The density of Zn2CdHg2S5 (Imm2) is to reach 5.87 g/cm³, within 0.01 g/cm³, by choice of the biaxial strain in the (010) plane. Runs use PET-MAD-S 1.6 in UPET. The available settings are limited to -1.5, -0.75, 0, +0.75 and +1.5 %.

A first run at +0.75 % yields 5.73 g/cm³. The value so far is too low. Since stretching a crystal usually lowers its density, the next run uses 0 %, which gives 5.78 g/cm³.

A straight line through the last two runs reaches the target at about -1.35 %. The nearest available setting, -1.5 %, gives 5.88 g/cm³. The result is within the tolerance, and the search stops.